The aim is to determine the pressure at which the maximum zone-centre phonon frequency without LO shift of Ba2ZrSnO6 (P4/mmm) reaches 756.39 cm⁻¹ to within 4.00 cm⁻¹. The question is addressed through calculations with PBE in VASP 6.6.1. Runs were possible at 0, 3, 6 and 12 GPa only, and the discussion below is confined to these settings.

At 0 GPa, the initial calculation yields a value of 711.09 cm⁻¹.

The value obtained at the extreme setting used first is too low. This leaves only the settings on one side to be examined, beginning with 6 GPa, for which the calculation gives 757.33 cm⁻¹.

With this result, the target of 756.39 cm⁻¹ is met within the tolerance, and the search concludes after two runs.